The question is at which pressure the mean nearest-neighbour distance of ZnSe (zinc blende) reaches 2.4155 Å, within 0.0020 Å. We answer it with PBEsol calculations in Quantum ESPRESSO. Each run must use one of the settings 0, 1, 2 and 3 GPa. Other settings are not available.

The starting point is 1 GPa, with a result of 2.4260 Å. Known from physics: pressure usually brings the atoms closer together. With the current value too high, the search moves to 3 GPa and obtains 2.4044 Å.

Drawing a straight line through the last two results, we expect the target near 2.0 GPa. The closest setting we can use is 2 GPa. It gives 2.4149 Å. The result is within the tolerance, which completes the search. In total we made three runs.

Below, the runs described in this section are listed in the order in which they were done.

```
pressure (GPa)	mean nearest-neighbour distance (Å)
1	2.4260
3	2.4044
2	2.4149
```